# Screening crystals that contain tellurium by static permittivity

The search covers 10 crystals that contain tellurium and seeks a static permittivity of 8.5, within 0.3. Each step is one PBEsol calculation in VASP.

Each candidate's band gap, as found in earlier calculations, is given in the table.

```
candidate	structure	band gap (eV)
Rb2Te	antifluorite	1.897
Sr4TeS3	Pm-3m	2.003
Mg3Te2S	I-4m2	2.018
K4Li4Te3S	I4mm	2.461
Be4Te3Se	P-4m2	1.734
Li2GaInTe4	I-4	1.596
Ba3Te2Se	P-6m2	1.660
NaLaTe2	R-3m	1.385
CaTe	P6_3/mmc	1.806
MgZn2Te3	I-4m2	1.449
```

For crystals that contain tellurium, a larger band gap has mostly gone with a lower static permittivity in earlier results, and the choice follows this.

Li2GaInTe4 is calculated first and gives 10.1. Too high, so next a crystal with a larger band gap: Be4Te3Se, at 1.734 eV. It gives 8.5. With this result the target 8.5 is met, and this crystal is the answer.